Finding the pressure that gives In2SeS (R3m) a chosen volume per atom

The aim is to find the pressure that brings the volume per atom of In2SeS (R3m) to 24.99 Å³ within 0.20 Å³. We calculate this with PBE+D3(BJ) in GPAW. We compute this quantity only at 0, 2, 4 and 6 GPa.

At 0 GPa, the calculation yields 27.49 Å³. So far the value is too high. The known trend that pressure lowers the volume per atom points toward 2 GPa, and the run there produces 25.99 Å³. A straight line through the last two runs reaches the target at about 3.3 GPa. The nearest available setting, 4 GPa, gives 24.95 Å³. This result lies within the tolerance, and the search ends.